# Tuning the minimum direct gap of WSeS (single layer) by varying the biaxial strain in its plane

At which biaxial strain in its plane does the minimum direct gap of WSeS (single layer) come to 1.145 eV, within 0.020 eV? We answered this with PBEsol+SOC calculations in VASP. Only 0, +0.8, +1.6 and +3.2 % are available as settings for the runs.

At 0 %, the result is 1.549 eV. Since the first run used an extreme setting and came out too high, the search could only continue in one direction. +1.6 % was next and gave 1.341 eV. The linear estimate is +3.11 %. The nearest setting we can use is +3.2 %. It gives 1.158 eV. The result is close enough to 1.145 eV, so no further runs were needed.